**The density of VB2 (P6/mmm) as a function of the biaxial strain in the (0001) plane**

Our aim is a density of 5.307 g/cm³ for VB2 (P6/mmm), within 0.010 g/cm³, by choosing the biaxial strain in the (0001) plane. We find the right setting through PBEsol calculations done with Quantum ESPRESSO. Calculations can be run only at the settings -2.4, -1.6, -0.8 and 0 %.

We start with 0 % and obtain 5.239 g/cm³.

We know that stretching a crystal usually lowers its density. With the current value too low, this points to −1.6 % as the next setting, and the run there gives 5.366 g/cm³.

By a linear estimate through the last two runs, the target lies near −0.86 %. The run at −0.8 %, the nearest available setting, gives 5.302 g/cm³.

The result is within the tolerance of the target value, so no further runs are needed. In total the search took three runs.